Search over pressure for TaNb3O8 (C2/m). Goal: volume per atom = 11.412 Å³ within 0.040 Å³. Runs: MACE-MPA-0, MACE. Runs are available only at 0, 5, 10 and 15 GPa.

The first calculation, at 5 GPa, gives 11.936 Å³.

Value so far is too high. Since pressure lowers the volume per atom, the next setting is 15 GPa, which gives 11.418 Å³.

The result is close enough to 11.412 Å³. Search ends.